The task is to set the biaxial strain in its plane so that the work function of ZrTiTe4 (single layer) is 4.823 eV, give or take 0.004 eV. We use PBEsol calculations in GPAW 26.7.0 with local orbitals. Only the following settings are possible for the runs: -0.75, 0, +0.75 and +1.5 %.

We start at 0 %. The result is 4.795 eV.
The value is too low. With only one run, we do not know which direction helps. We try +0.75 % next and get 4.824 eV.
This result is within the tolerance. The search took two runs in total.